Search among films that contain titanium for a crystal with a given density of states near the Fermi level

Which of 10 films that contain titanium has a density of states near the Fermi level of 0.517 states/eV per atom within 0.030 states/eV per atom? The density of states near the Fermi level is calculated with PBE in the unnamed plane-wave code, one candidate at a time. Earlier calculations give the following values of mean nearest-neighbour distance for the candidates.

<table>
<tr><th>candidate</th><th>crystal structure</th><th>film</th><th>mean nearest-neighbour distance (Å)</th></tr>
<tr><td>Ti2AlN(11-20)</td><td>P6_3/mmc</td><td>7.5 Å</td><td>2.2050</td></tr>
<tr><td>TiNi4Si2Ge(010)</td><td>–</td><td>12 Å, Ti at the surface</td><td>2.3389</td></tr>
<tr><td>ZrTiInN(11-20)</td><td>P-6m2</td><td>4.8 Å</td><td>2.2865</td></tr>
<tr><td>Ti2CN(110)</td><td>P4/mmm</td><td>8.6 Å</td><td>2.0758</td></tr>
<tr><td>TiRe2Mo(110)</td><td>Heusler</td><td>11.0 Å</td><td>2.6402</td></tr>
<tr><td>TiVSi4(010)</td><td>Amm2</td><td>3.5 Å</td><td>2.4512</td></tr>
<tr><td>TiNb3N4(11-20)</td><td>P-6m2</td><td>7.4 Å</td><td>2.1074</td></tr>
<tr><td>HfTiN2(001)</td><td>Pmmn</td><td>5.3 Å</td><td>2.1381</td></tr>
<tr><td>Ti3Ta2Mo5(010)</td><td>–</td><td>12 Å, Ta at the surface</td><td>2.6799</td></tr>
<tr><td>ZrTiSi3Ge(100)</td><td>C2</td><td>6.6 Å</td><td>2.5597</td></tr>
</table>

Since earlier results for films that contain titanium show that a larger mean nearest-neighbour distance mostly goes with a higher density of states near the Fermi level, the choice follows this trend. We start with HfTiN2(001), whose density of states near the Fermi level comes out as 0.409 states/eV per atom. Since the result is too low, we turn to a larger mean nearest-neighbour distance and take ZrTiInN(11-20) (2.2865 Å). It gives 0.531 states/eV per atom. This crystal matches the target of 0.517 states/eV per atom within tolerance and is the one sought, found after two runs.